Pressure required for a target lattice parameter a of PbTiO3 (cubic perovskite)

At which pressure does the lattice parameter a of PbTiO3 (cubic perovskite) reach 3.9428 Å, within 0.0050 Å? Calculations with PET-OMat-S in UPET 0.3.1 answer this. The accessible settings are limited to 0, 4, 8, 12 and 16 GPa.

First run: 0 GPa, with 3.9708 Å.

Because pressure usually shortens the lattice parameters, a value that is too high calls for a move to 4 GPa. That setting gives 3.9409 Å.

The result is within the tolerance, so the search stops here, after two runs.

Exactly 3.9428 Å lies at about 3.75 GPa, by interpolation between runs.